Which of 13 crystals of space group Pm-3m has a transverse speed of sound of 1.9 km/s, within 0.1 km/s? We calculate the transverse speed of sound one candidate at a time with PBE in VASP. Earlier calculations give the mean nearest-neighbour distance of each candidate:

| candidate | mean nearest-neighbour distance (Å) |
|---|---|
| Hf3InN4 | 2.299 |
| SrPb3Se4 | 3.117 |
| Sc3AlSi | 2.693 |
| GaCd3N | 2.519 |
| Sn4As3P | 2.880 |
| Ba3CaBr8 | 3.226 |
| Ta3MoC4 | 2.227 |
| Co3PbC | 2.112 |
| LiNi3C | 2.034 |
| Ge4TeS3 | 2.809 |
| Ba3PbSe4 | 3.280 |
| Sc4SeN3 | 2.402 |
| Ru3GaC | 2.177 |

The choice is guided by earlier results for crystals of space group Pm-3m: where the mean nearest-neighbour distance is larger, the transverse speed of sound is mostly lower. The first candidate is Sc4SeN3, and its transverse speed of sound comes out as 4.9 km/s. This is too high, so the next candidate has a larger mean nearest-neighbour distance: Ba3PbSe4, with 3.280 Å. It gives 1.9 km/s. The result for Ba3PbSe4, 1.9 km/s, is close enough to 1.9 km/s. That ends the search after two runs.